The aim was to find the biaxial strain in the (010) plane at which the minimum optical phonon frequency of BC2N (P222_1) reached 690.1 cm⁻¹, within 0.5 cm⁻¹. This was done with PBEsol calculations in VASP. Runs could be performed only at -2.4, -1.6, -0.8 and 0 %.

The first value obtained, at -1.6 %, was 693.3 cm⁻¹.
The value lay above the target, but one run did not indicate the direction of change. A second run at -2.4 % gave 696.1 cm⁻¹.
Drawing a straight line through the last two results placed the target near -0.69 %. The closest setting available was -0.8 %, and it gave 690.2 cm⁻¹.
The search was therefore finished, having reached 690.1 cm⁻¹ within the tolerance.

All runs described above are listed below in the order in which they were carried out.

| strain (%) | min. optical phonon at Γ (cm⁻¹) |
|---|---|
| -1.6 | 693.3 |
| -2.4 | 696.1 |
| -0.8 | 690.2 |